The question is at which biaxial strain in the (001) plane the mean nearest-neighbour distance of Si4Ge3SnC2 (Cm) reaches 2.0973 Å, within 0.0010 Å. Calculations with GFN1-xTB in tblite answer it. Runs are available only at the following settings: -2, -1, 0, +1 and +2 %.

Run one is at 0 %. It gives 2.1035 Å. It is known that stretching a crystal usually moves its atoms apart. The value reached so far is too high. The next run therefore uses -1 %. Its result is 2.0976 Å. This is close enough to the target. No further runs are needed.